Which biaxial strain in the (0001) plane gives PtRh (R-3m) a volume per atom of 14.77 Å³, within 0.03 Å³? Runs with PBE in CP2K are carried out until this is settled. Only the settings -1.6, -0.8, 0, +0.8 and +1.6 % can be used in the calculations.

Starting at 0 %, the value comes out as 14.91 Å³. It is known that stretching a crystal usually gives it more volume. With the present value too high, the search therefore continues with -0.8 %, and the result is 14.77 Å³. With this value the target of 14.77 Å³ is met within the tolerance, and the search is finished.